Looking for a target effective electron mass among crystals of space group R3 that contain oxygen

Take 10 crystals of space group R3 that contain oxygen. We're looking for an effective electron mass of 1.384 mₑ, to within 0.050 mₑ. We compute one candidate at a time, with PBE in FLEUR. We didn't relax the structures in this step. They'd been relaxed with PBEsol before. The table below shows the band gap for each candidate. We have these from earlier calculations.

| candidate | band gap (eV) |
|---|---|
| Li2ZrMoO6 | 3.2 |
| Al2GaInO6 | 3.1 |
| Sc2AlInO6 | 3.9 |
| ScGa2InO6 | 2.9 |
| Mg2Zn3CdO6 | 1.3 |
| AlGa2InO6 | 2.7 |
| Sc3BiO6 | 3.1 |
| MgZnSiSnO6 | 2.7 |
| LuAl2InO6 | 3.0 |
| Mg2TiGeO6 | 3.3 |

Earlier results on crystals of space group R3 that contain oxygen tell us something. Band gaps and effective electron masses mostly rise together there. A larger band gap points to a larger effective electron mass. That guides the search. First candidate: ScGa2InO6. Result: 0.295 mₑ. Too low. So next we want a larger band gap. That's Mg2TiGeO6, at 3.3 eV. It gives 1.416 mₑ. So this is the crystal we were looking for.